The question here is at which pressure the lattice parameter c of Pt3Te4 (R-3m) reaches 37.13 Å, to within 0.09 Å. We answer it with MACE-MPA-0 calculations in MACE. The runs are restricted to 0, 0.5, 1 and 2 GPa. No other settings can be used.

The search begins with a run at 1 GPa, giving 36.92 Å.

As pressure usually shortens the lattice parameters, and the result so far is too low, 0 GPa is tried next. It yields 37.82 Å.

The target lies between the results at 0 GPa and 1 GPa, so the next run is at 0.5 GPa, in between. It gives 37.36 Å.

No setting meets the tolerance. The target of 37.13 Å lies between the results for 0.5 GPa and 1 GPa, which are neighbours among the available settings, but neither is close enough. The nearer of the two is 1 GPa, at 36.92 Å. A straight line between the two results reaches the target at about 0.76 GPa.

For reference, all runs are set out here in chronological order.

| pressure (GPa) | c (Å) |
|---|---|
| 1 | 36.92 |
| 0 | 37.82 |
| 0.5 | 37.36 |